**Identifying a crystal with a given Debye temperature among crystals that contain sulfur**

Sequential SevenNet-0+D3(BJ) calculations in SevenNet 0.13.0 are used to identify, among 12 crystals that contain sulfur, a crystal with a Debye temperature of 526 K within 20 K.

Prior values of mean atomic mass for every candidate are given in the table below.

\begin{tabular}{lr}
\hline
candidate & mean atomic mass (u) \\
\hline
NaYSO (Pmm2) & 39.99 \\
Bi4S4I3Cl (Pm) & 115.03 \\
CsRbS (P4/nmm) & 83.48 \\
Sc2ZnSe2S2 (Cmm2) & 53.91 \\
Zn4TeSeS2 (P3m1) & 66.53 \\
Mg2HgSeS2 (Imm2) & 65.38 \\
Zn2Cd2SeS3 (R3m) & 66.34 \\
Li3PSe3S (Cm) & 40.10 \\
Ge4SN4O (Cm) & 39.46 \\
HgS (zinc blende) & 116.33 \\
Si4SN4O (Cm) & 21.64 \\
Li3PSe2S2 (Fmm2) & 34.23 \\
\hline
\end{tabular}

Candidates are ordered using a trend found earlier for crystals that contain sulfur, in which a higher mean atomic mass mostly goes with a lower Debye temperature.

The search starts with CsRbS: 122 K. The result is too low. Next is a crystal with a lower mean atomic mass: Si4SN4O, with 21.64 u. It gives 725 K. Linear estimate: mean atomic mass of about 42.05 u. Among the remaining candidates, Li3PSe3S (40.10 u) is nearest and yields 155 K. The last two points, taken as linear, give a mean atomic mass of about 28.08 u for the target. The nearest remaining candidate, Li3PSe2S2 with 34.23 u, gives 179 K. The search concludes with a negative result. From the values obtained and the guiding rule, the mean atomic mass of the sought crystal is bounded by 21.64 u and 34.23 u. No untried candidate falls between these bounds. The closest result, 725 K, was obtained for Si4SN4O, after four runs in total.